Among 13 crystals of four elements, one is to be found whose minimum direct gap equals 2.93 eV within a tolerance of 0.20 eV. The candidates are calculated one after another, with r2SCAN in GPAW.

The table below lists the formation energy of the candidates, taken from earlier calculations.

```json
[
  {"candidate": "ScNbPb2O6", "structure": "Pmm2", "formation energy (eV/atom)": -2.519},
  {"candidate": "Cs2Tl2Br3Cl3", "structure": "Fmm2", "formation energy (eV/atom)": -1.493},
  {"candidate": "LuSc2AlN4", "structure": "I-4m2", "formation energy (eV/atom)": -1.797},
  {"candidate": "Mg3Zn2Cd3S8", "structure": "Pm", "formation energy (eV/atom)": -1.172},
  {"candidate": "Lu2MgTiO6", "structure": "P4/mmm", "formation energy (eV/atom)": -3.125},
  {"candidate": "Cs2SnPbBr6", "structure": "Fm-3m", "formation energy (eV/atom)": -1.537},
  {"candidate": "Cs2NaLaCl6", "structure": "P4/mmm", "formation energy (eV/atom)": -2.429},
  {"candidate": "NbAu3Te3Se", "structure": "R3m", "formation energy (eV/atom)": -0.341},
  {"candidate": "La2LuY3O9", "structure": "P3m1", "formation energy (eV/atom)": -3.739},
  {"candidate": "Ba2TaBiO6", "structure": "Amm2", "formation energy (eV/atom)": -2.626},
  {"candidate": "LaY5Al2O12", "structure": "Cm", "formation energy (eV/atom)": -3.717},
  {"candidate": "Li2ScSbS4", "structure": "C2/m", "formation energy (eV/atom)": -1.397},
  {"candidate": "Cu2HgSiS4", "structure": "Pmn2_1", "formation energy (eV/atom)": -0.515}
]
```

Earlier results for crystals of four elements show that those with a higher formation energy mostly have a smaller minimum direct gap. This is used to guide the choice of the next candidate.

1. The first candidate is Cs2SnPbBr6, and its minimum direct gap is found to be 1.27 eV.
2. A value below the target calls for a crystal with a lower formation energy. The choice falls on Ba2TaBiO6 (−2.626 eV/atom), which yields 1.14 eV.
3. The rule of thumb is not followed by Ba2TaBiO6, whose result lies further from the target. Factors other than the formation energy must therefore play a part, and the search is continued. A value below the target calls for a crystal with a lower formation energy. The choice falls on La2LuY3O9 (−3.739 eV/atom), which yields 4.55 eV.
4. The linear estimate from the last two results is a formation energy of about −3.210 eV/atom. Since Lu2MgTiO6, at −3.125 eV/atom, is the closest candidate remaining, it is calculated next, giving 2.99 eV.

The crystal sought has thus been found, after four runs.